Dependence of the band gap of Sc2GeTe2Se2 (I-4m2) on biaxial strain in the (001) plane

The biaxial strain in the (001) plane is varied until the calculated band gap of Sc2GeTe2Se2 (I-4m2) comes within 0.02 eV of 0.16 eV. All runs use r2SCAN in GPAW 26.7.0. The setting can take only the values -1.6, -0.8, 0, +0.8 and +1.6 %, and no others are available for calculation.

A first calculation at -0.8 % gives a value of 0.25 eV. Since the value is too high and its dependence on the setting is not yet known, a further run is made at 0 %. It gives 0.33 eV. The straight line through the two most recent points crosses the target at about -1.70 %. A run at -1.6 %, the nearest available setting, gives 0.17 eV. As this is within the tolerance of the target value, no further runs were made. The search required three runs.